**Which of the films that contain bromine has the electron affinity we want**

The question was which of 13 films that contain bromine comes to an electron affinity of 3.487 eV, within 0.100 eV. I calculated the electron affinity one candidate at a time with PBE in GPAW 26.7.0.

Earlier calculations give the mean nearest-neighbour distance for every candidate, and I have collected these in the following table.

| candidate | crystal structure | film | mean nearest-neighbour distance (Å) |
|---|---|---|---|
| CuAgBr2(11-20) | R3m | 6.3 Å | 2.46 |
| Cs2CaZnBr6(110) | Fm-3m | 11.8 Å | 2.83 |
| CsKBr2(11-20) | R-3m | 5.0 Å | 3.24 |
| Rb2SnBr6(111) | Fm-3m | 6.4 Å | 2.86 |
| NaBr(110) | rock salt | 10.6 Å | 2.93 |
| RbKIBr(110) | P4/mmm | 7.1 Å | 3.48 |
| Si4Br(111) | – | 13 Å, H-capped, Br at the surface | 2.31 |
| CsTlBrCl(110) | P4mm | 13.7 Å | 3.14 |
| LiAg3Br4(010) | C2/m | 4.1 Å | 2.46 |
| TiBrCl(100) | P4/nmm | 11.5 Å | 2.61 |
| RbMnBr3(10-10) | P6_3/mmc | 13.2 Å | 2.88 |
| CdBiS2Br(110) | C2/m | 7.8 Å | 2.59 |
| Na3BrCl2(11-20) | P-6m2 | 6.0 Å | 2.72 |

For films that contain bromine, earlier results show the mean nearest-neighbour distance and electron affinity mostly move in opposite directions: where the mean nearest-neighbour distance is larger, the electron affinity is mostly smaller. That guided the choice.

The first candidate was Rb2SnBr6(111), with an electron affinity of 4.690 eV. That is too high, so next I took a crystal with a larger mean nearest-neighbour distance: CsTlBrCl(110), whose mean nearest-neighbour distance is 3.14 Å. It gave 1.871 eV. From a straight line through the last two results I estimated a mean nearest-neighbour distance of about 2.98 Å, and NaBr(110), at 2.93 Å, was the closest one still untried. Its result was 2.374 eV. The value fell short, so I went on to RbMnBr3(10-10), whose mean nearest-neighbour distance of 2.88 Å is smaller. It came out at 3.427 eV. This time the result was 3.427 eV for RbMnBr3(10-10), close enough to 3.487 eV, and four runs had been enough.